**Si2Ge (P-3m1): finding the strain along [1-100] under uniaxial stress that gives the wanted uniaxial stress**

The task: find the strain along [1-100] under uniaxial stress at which Si2Ge (P-3m1) has a uniaxial stress of -1.605 GPa, within 0.300 GPa. We use PET-MAD-S 1.6 in UPET for each run. Only a fixed set of settings can be run: -2.4, -1.2, +1.2 and +2.4 %.

At +2.4 %, the first run gives 3.111 GPa. With the value too high, we look to what we know: more stretching needs more tensile stress. This points to +1.2 %, which gives 1.584 GPa. A straight line through the last two points meets the target at roughly -1.3 %. So we try -1.2 % next. The result is -1.573 GPa. That is within the tolerance, so the search stops here.